# Worked example: finding the pressure at which La2AlRuO6 (P4/mmm) reaches a chosen density

Here is a search problem. For La2AlRuO6 (P4/mmm), at which pressure does the density come to 7.06 g/cm³ within 0.01 g/cm³? The runs use CHGNet 0.3.0 in the chgnet package. For this exercise, a calculation can be done at 0, 1.5, 3 and 4.5 GPa, but not in between or beyond these values.

Our first try is at 3 GPa, and it comes out at 7.10 g/cm³. With the result too high, we use a piece of physics: pressure raises the density. That puts the next setting at 0 GPa, and the calculation gives 6.99 g/cm³. The last two runs define a straight line that meets the target at around 1.9 GPa. At 1.5 GPa, the closest setting, we get 7.05 g/cm³. That meets the target: at 1.5 GPa, the value is 7.05 g/cm³, which is close enough to 7.06 g/cm³. The search took three runs.